## Finding the biaxial strain in the (001) plane that gives NiPdSi2 (P2_1/m) a chosen mean nearest-neighbour distance

The question: at which biaxial strain in the (001) plane does the mean nearest-neighbour distance of NiPdSi2 (P2_1/m) reach 2.350 Å, within 0.002 Å? Calculations with WC in SIESTA 5.4.2 answer it. Runs are available only at -1.5, -0.75, 0, +0.75 and +1.5 %.

We begin at 0 %. The result is 2.341 Å. At this point the value is too low. A known fact helps here: stretching a crystal usually moves its atoms apart. It points the search toward +0.75 %. The value for +0.75 % is 2.350 Å. The target was 2.350 Å. This result lies within the tolerance, so we stop after two runs.